The question is at which strain along [001] under uniaxial stress the band gap of CuPN2 (I-42d) reaches 2.060 eV, within 0.004 eV. I answer it with r2SCAN+D4 calculations in the unnamed plane-wave code. All structures used here had already been relaxed with r2SCAN. Only the following settings can be run: -3.6, -2.4, -1.2 and 0 %.

Starting point: 0 %, with a result of 2.123 eV.

The first run was at the end of the setting range, and its value was too high. With only one direction left, I moved to -2.4 %, which gave 2.058 eV.

This value is acceptable, and I stopped the search.

By interpolation, the setting for exactly 2.060 eV is close to -2.33 %.